For Al2Ga3BN6 (Cm), we vary the pressure and calculate the lattice parameter c with SevenNet-0 in SevenNet 0.13.0 until it meets 7.3264 Å, within 0.0030 Å. We can run calculations only at 0, 2, 4 and 6 GPa.

At 0 GPa, the first calculation yields 7.3713 Å. Because pressure usually shortens the lattice parameters, a result that is too high points to 2 GPa as the next setting. That run gives 7.3489 Å.

A straight line through the last two runs reaches the target at about 4.0 GPa. The nearest available setting is 4 GPa, which gives 7.3275 Å. The target of 7.3264 Å is met within the tolerance, so no further run is needed.